### Search among crystals with the cubic perovskite structure for a crystal with a specified maximum zone-centre phonon frequency without LO shift

We searched 14 crystals with the cubic perovskite structure for a crystal whose maximum zone-centre phonon frequency without LO shift equals 660.80 cm⁻¹ to within 20.00 cm⁻¹, calculating one candidate at a time with r2SCAN in VASP. Values of the bulk modulus from earlier calculations are given for all candidates in the table that follows.

```
candidate  bulk modulus (GPa)
CaTlF3                  58.97
KMgF3                   80.79
BaWO3                  205.58
KNiF3                   91.71
CsGeCl3                 30.91
KCaF3                   55.41
CsCdCl3                 35.78
SrWO3                  211.81
CsGeI3                  20.50
HfPbO3                 185.78
CsCaF3                  55.75
LaScO3                 171.63
SnPbO3                 177.38
CaWO3                  216.11
```

Earlier results for crystals with the cubic perovskite structure had shown a tendency for those with a higher bulk modulus to have a higher maximum zone-centre phonon frequency without LO shift as well, and the search made use of this. The search began with KNiF3, which gave 444.33 cm⁻¹. The result was too low, so a crystal with a higher bulk modulus was chosen next: LaScO3, with a bulk modulus of 171.63 GPa. It gave 659.29 cm⁻¹. This crystal met the requirement, and the search ended after two runs.